The aim is to identify, among 15 crystals of space group F-43m, a crystal whose formation energy is −0.5551 eV/atom within 0.1000 eV/atom. Calculations with r2SCAN in VASP are performed on one candidate at a time.

The table below lists the mean nearest-neighbour distance of every candidate, taken from earlier calculations.

\begin{tabular}{lr}
\hline
candidate & mean nearest-neighbour distance (Å) \\
\hline
Li2CdAg & 2.828 \\
LiInAuSn & 2.981 \\
HfSiO4 & 1.670 \\
BaSrZrTiO6 & 2.166 \\
CaY4CdSe8 & 2.773 \\
AlCu2Ag & 2.608 \\
BeMoO4 & 1.640 \\
NaYCo4O8 & 1.953 \\
SrNiWPbO6 & 2.110 \\
RbKTiCl6 & 2.604 \\
CsRbNaYCl6 & 2.861 \\
LiMgAuSn & 2.865 \\
Fe2PtPb & 2.750 \\
GaFe2Pt & 2.581 \\
ZrAl2Ru & 2.742 \\
\hline
\end{tabular}

The choice of candidates rests on earlier findings for crystals of space group F-43m, according to which their mean nearest-neighbour distances and formation energies mostly increase together.

The initial candidate, LiInAuSn, gives a value of −0.1960 eV/atom. The value lies above the target. The next candidate is therefore LiMgAuSn, with a smaller mean nearest-neighbour distance of 2.865 Å, and its calculation yields −0.4345 eV/atom. A linear estimate from the last two results puts the target near a mean nearest-neighbour distance of 2.806 Å. Of the candidates still available, Li2CdAg, at 2.828 Å, is closest, and its calculation yields −0.2205 eV/atom. For Li2CdAg, the result moved away from the target in spite of the rule of thumb. Evidently the mean nearest-neighbour distance is not all that matters, and further candidates are considered. Since the value exceeds the target, the search turns to a crystal with a smaller mean nearest-neighbour distance, namely ZrAl2Ru (2.742 Å). The result is −0.5803 eV/atom. This crystal is therefore the one sought, and the search concludes.